A search among crystals of three elements for a wanted net spin moment per atom

Calculations with HISS in the unnamed code are used to search 11 crystals of three elements. The target is a net spin moment per atom of 0.274 μB, with a tolerance of 0.050 μB. One candidate is calculated at a time. The geometries were not relaxed with the same method. They had been relaxed with PBEsol in advance.

Each candidate's density of states near the Fermi level is available from earlier calculations. These values appear in the table that follows.

| candidate | DOS within 0.2 eV of the Fermi level (states/eV per atom) |
|---|---|
| MnPtGe (P6_3/mmc) | 0.24 |
| MnNiSn (P6_3/mmc) | 0.22 |
| MnAlGe (P4/nmm) | 0.29 |
| MnNiSi (P6_3/mmc) | 0.20 |
| MnRuGe (P6_3/mmc) | 0.29 |
| MnGaNi (P6_3/mmc) | 0.24 |
| Sc2GaCo (P4/mmm) | 0.30 |
| Sc2AlCo (P4/mmm) | 0.33 |
| MnCoGe (P6_3/mmc) | 0.21 |
| MnNiGe (P6_3/mmc) | 0.22 |
| MnInPd2 (Heusler) | 0.30 |

Among crystals of three elements, a higher density of states near the Fermi level mostly goes with a smaller net spin moment per atom. We use this to guide the search. We begin with MnAlGe. The result is 1.094 μB. This is too high. The next candidate should have a higher density of states near the Fermi level. We take Sc2AlCo, with a density of states near the Fermi level of 0.33 states/eV per atom. It gives 0.291 μB. The search is complete after two runs. This is the crystal sought.